## Search among crystals of two elements for a given elastic constant C11

Candidates are 13 crystals of two elements. Want elastic constant C11 at 121 GPa, within 10 GPa. PBEsol+D3 in SIESTA 5.4.2, one at a time.

Earlier calculations give the mean nearest-neighbour distance of each candidate. They are listed below.

```
candidate            mean nearest-neighbour distance (Å)
Au2O (Pn-3m)                                       2.032
Si3N4 (I-43d)                                      1.748
InP (zinc blende)                                  2.547
GaN (zinc blende)                                  1.947
InTe (P6_3/mmc)                                    2.802
AlN (zinc blende)                                  1.892
Ag2O (Pn-3m)                                       2.042
ZnS (wurtzite)                                     2.299
BP (zinc blende)                                   1.965
Li2S (antifluorite)                                2.436
ZnO (zinc blende)                                  1.966
ZnO (P4_2/mnm)                                     1.930
AlP (zinc blende)                                  2.369
```

We pick using a trend seen before in crystals of two elements. Those with a larger mean nearest-neighbour distance mostly have a lower elastic constant C11. The trend is not assumed beyond crystals of two elements.

First calculation, BP: 334 GPa.

Too high. Next comes InP, whose mean nearest-neighbour distance is larger at 2.547 Å. Its result is 94 GPa.

Linear estimate for mean nearest-neighbour distance: 2.482 Å. Li2S is closest among those left, with 2.436 Å. Value 94 GPa.

Under target, so smaller mean nearest-neighbour distance next. Candidate AlP, mean nearest-neighbour distance 2.369 Å. Result: 127 GPa.

That matches the target of 121 GPa. This is the crystal we looked for.